Which of the sheets that contain antimony has the wanted ionisation energy

We are looking for a crystal among 11 sheets that contain antimony whose ionisation energy is 5.033 eV, give or take 0.040 eV. Each candidate is calculated separately with PBE+D3(BJ) in the unnamed code. From earlier calculations we already know the mean nearest-neighbour distance of every candidate. The values are collected here:

| candidate | form | mean nearest-neighbour distance (Å) |
|---|---|---|
| BiSb5Te9 | single layer | 3.0225 |
| Sb2Se3 | 4 layers | 2.6796 |
| MgSbSe3 | single layer | 2.5630 |
| Bi4Sb2Te9 | single layer | 3.0532 |
| Bi5SbTe8Se | single layer | 3.0534 |
| BiSbS2I2 | single layer | 2.7568 |
| Sb4Se3S3 | 2 layers | 2.7238 |
| Sb2TeSeS | single layer | 2.7879 |
| BiSbTeSe2 | 3 layers | 2.9040 |
| Bi2Sb2Te3Se3 | 2 layers | 2.9009 |
| BiSbN2F2 | single layer | 2.0898 |

We can use a trend from earlier results here. For sheets that contain antimony, those with a larger mean nearest-neighbour distance mostly have a lower ionisation energy.

The first candidate is Sb4Se3S3, and its ionisation energy comes out as 5.293 eV.

The value is above the target, so we go to a larger mean nearest-neighbour distance. Bi2Sb2Te3Se3, with 2.9009 Å, gives 5.006 eV.

This is the one we were looking for, found after two runs.